The question is at which biaxial strain in the (110) plane the mean nearest-neighbour distance of YInF6 (P4/mmm) reaches 2.104 Å, within 0.001 Å. I answer it with PBEsol calculations in the unnamed code. The settings open to me are -1.5, -0.75, 0, +0.75 and +1.5 %. Nothing in between can be run.

At 0 % the result is 2.098 Å. It is known that stretching a crystal usually moves its atoms apart. The value I have is too low, so I stepped to +1.5 % on the appropriate side and obtained 2.110 Å. From the last two runs, a linear estimate points to about +0.75 %, so I chose +0.75 % as the nearest available setting. It gives 2.104 Å. This is close enough to the target of 2.104 Å, and the search ends after three runs.